Using the unnamed code with r2SCAN+D3(BJ)-ATM, we determine the thickness of a film with (11-20) faces at which the minimum direct gap of RbSbF6 (R-3) comes to 6.699 eV, allowing a tolerance of 0.020 eV. Runs are limited to 3.9, 7.7, 11.6 and 15.5 Å, and no intermediate settings are available.

The initial calculation at 15.5 Å yields 6.262 eV. A value that is too low at the outermost setting leaves only one direction for the search. The next run therefore used 7.7 Å, and the value obtained was 6.426 eV. The last step went the right way but not far enough, so the next run is at 3.9 Å, further on. It gives 6.686 eV. This agrees with the target of 6.699 eV within the tolerance, and the search ends after three runs.